A shear modulus of 66.39 GPa, to within 0.60 GPa, is the aim of a search among 11 crystals that contain selenium. Candidates are calculated one at a time with PET-MAD-S 1.6+D3(BJ) in UPET 0.3.1. The candidates are listed below together with their volume per atom, taken from earlier calculations.

```json
[
  {"candidate": "ZnHgTeSe", "structure": "R3m", "volume per atom (Å³)": 28.35},
  {"candidate": "HfSn4Se2S8", "structure": "P3m1", "volume per atom (Å³)": 23.45},
  {"candidate": "HfPtSe4", "structure": "P2/m", "volume per atom (Å³)": 23.13},
  {"candidate": "In6Te2SeS3", "structure": "Cm", "volume per atom (Å³)": 29.71},
  {"candidate": "Bi2Sb2Te5Se", "structure": "R3m", "volume per atom (Å³)": 32.79},
  {"candidate": "Li2AgPSe4", "structure": "I-42m", "volume per atom (Å³)": 22.53},
  {"candidate": "ScSbTeSe2", "structure": "R3m", "volume per atom (Å³)": 27.24},
  {"candidate": "Hg6Te4SeS", "structure": "C222", "volume per atom (Å³)": 32.27},
  {"candidate": "Mo2TeSe2S", "structure": "R3m", "volume per atom (Å³)": 20.97},
  {"candidate": "ZrSiSe", "structure": "P4/nmm", "volume per atom (Å³)": 18.35},
  {"candidate": "Si2SeS3", "structure": "Cm", "volume per atom (Å³)": 25.53}
]
```

Earlier results for crystals that contain selenium indicate that a larger volume per atom mostly comes with a lower shear modulus, and the candidates are chosen with this in mind.

As the first candidate, Si2SeS3 is calculated, and its shear modulus comes out as 7.14 GPa. This is too low, so a crystal with a smaller volume per atom is taken next: ZrSiSe, with 18.35 Å³. It gives 66.02 GPa. The crystal sought is thus found after two runs.